At which biaxial strain in the (0001) plane does the band gap of CdPSe3 (R-3) come to 1.925 eV, within 0.020 eV? We settle this by calculations with HSE06@PBE in GPAW 26.7.0. The crystal structures had been relaxed beforehand with r2SCAN+D3(BJ). Calculations are available only at the following settings: -2, -1, 0, +1 and +2 %.

We begin at 0 % and obtain 2.048 eV. Since the result is too high and one point says nothing about the trend, we add a run at +1 %. It gives 1.938 eV. This is within the tolerance, so the search ends here after two runs.